### Search among crystals of space group I-4 for a target band gap

Among 10 crystals of space group I-4, a crystal with a band gap of 1.947 eV, within 0.070 eV, is sought. Calculations with r2SCAN+D4 in the unnamed plane-wave code are carried out for one candidate after another. Earlier calculations provide the volume per atom of every candidate. The values are shown below.

| candidate | volume per atom (Å³) |
|---|---|
| AlGaTe5 | 31.907 |
| MgZnAlCuTe4 | 28.864 |
| MgZnGaAgS4 | 21.034 |
| LiH2N | 7.695 |
| InAg2BS4 | 19.982 |
| MgAlGaSe4 | 25.195 |
| Zn2GaPN4 | 10.483 |
| AlGaCu2S4 | 18.248 |
| AlAgSiTe4 | 30.522 |
| AlAgSiS4 | 21.718 |

A trend known from earlier results for crystals of space group I-4 was used: a larger volume per atom mostly goes with a smaller band gap.

AlGaTe5 is calculated first. A band gap of 1.485 eV is obtained.

The last value lies below the target. Moving to a smaller volume per atom, MgZnAlCuTe4 (28.864 Å³) is calculated, and 1.917 eV is obtained.

The target of 1.947 eV is matched within the tolerance by this crystal, and the search was closed after two runs.